At what pressure is the volume per atom of TaMoSe4 (P2/m) equal to 21.032 Å³, within 0.030 Å³? We answer with rev-vdW-DF2 runs in VASP. Runs are possible only at 0, 0.5, 1 and 1.5 GPa.

Start at 1.5 GPa: the result is 20.365 Å³. With the value too low and given that pressure lowers the volume per atom, the search moves to 1 GPa. Result: 20.565 Å³. A straight line through the last two runs reaches the target at about −0.17 GPa. The nearest available setting is 0 GPa, which gives 21.045 Å³. This matches 21.032 Å³ within the tolerance, which ends the search.

The following table summarizes every run described above, in order.

```
pressure (GPa),volume per atom (Å³)
1.5,20.365
1,20.565
0,21.045
```